To find out at which biaxial strain in the (001) plane the minimum direct gap of YAlO3 (Imma) equals 4.196 eV to within 0.010 eV, a series of PBEsol calculations was run in VASP. Only the settings -2, -1, 0, +1 and +2 % were available for the runs.

I started with a run at 0 %, which gives 4.341 eV. This is too high, and one run alone does not show which way to go, so a second run was made at +2 %, which gives 4.426 eV. The previous step went the wrong way, and so the next run at −2 %, on the other side, gives 4.190 eV. That is within the tolerance, so this run concluded the search. If one interpolates between the runs, the value of exactly 4.196 eV would lie at about −1.92 %.

To give a complete picture, the runs are set out below in the same order in which they were made.

\begin{tabular}{lr}
\hline
strain (\%) & minimum direct gap (eV) \\
\hline
0 & 4.341 \\
2 & 4.426 \\
-2 & 4.190 \\
\hline
\end{tabular}